MgGeO3 (R-3): the pressure that gives a wanted heat capacity at 300 K

Question: which pressure gives MgGeO3 (R-3) a heat capacity at 300 K of 17.85 J/(K·mol of atoms), to within 0.04 J/(K·mol of atoms)? Runs with UPET at the PET-OMAD-S level settle it. Runs are available only at 0, 4, 8 and 12 GPa.

At 0 GPa, the starting value is 18.15 J/(K·mol of atoms).

Since the first run was already at an end of the range and came out too high, all remaining settings lie on one side. 8 GPa is next and gives 17.54 J/(K·mol of atoms).

From a straight line through the last two runs, the estimate is 3.9 GPa. The run at 4 GPa, nearest to it, gives 17.84 J/(K·mol of atoms).

That matches 17.85 J/(K·mol of atoms) within tolerance, so the search stops here, after three runs.